Among 13 crystals of space group R3m, we search for one with a formation energy of -0.301 eV/atom, within 0.040 eV/atom. Candidates are calculated one at a time with MACE-MPA-0+D3(BJ) in MACE. For all candidates, the mean atomic mass is known beforehand:

<table>
<tr><th>candidate</th><th>mean atomic mass (u)</th></tr>
<tr><td>BiAsTe2S</td><td>114</td></tr>
<tr><td>BiSbS3</td><td>85</td></tr>
<tr><td>Hg2Pb3SeS4</td><td>123</td></tr>
<tr><td>GaSbTeSe2</td><td>95</td></tr>
<tr><td>Zn2Al2CdO6</td><td>36</td></tr>
<tr><td>MoSeS</td><td>69</td></tr>
<tr><td>Bi4Te3O3</td><td>127</td></tr>
<tr><td>Bi4Te3Se3</td><td>146</td></tr>
<tr><td>MoS2</td><td>53</td></tr>
<tr><td>InTl3CdAs4Se</td><td>122</td></tr>
<tr><td>ZnCdSe2</td><td>84</td></tr>
<tr><td>Hg4Te3Se</td><td>158</td></tr>
<tr><td>Bi4Te3S3</td><td>131</td></tr>
</table>

Earlier results for crystals of space group R3m show that those with a higher mean atomic mass mostly have a higher formation energy, which guides the choice.

We start with ZnCdSe2, which gives -0.610 eV/atom.

The result is too low. Next is BiAsTe2S, whose mean atomic mass is higher (114 u), giving -0.176 eV/atom.

A straight line through the last two points meets the target at a mean atomic mass of about 105 u, so GaSbTeSe2 (95 u) is next. It gives -0.306 eV/atom.

This crystal satisfies the target within tolerance and is the one sought.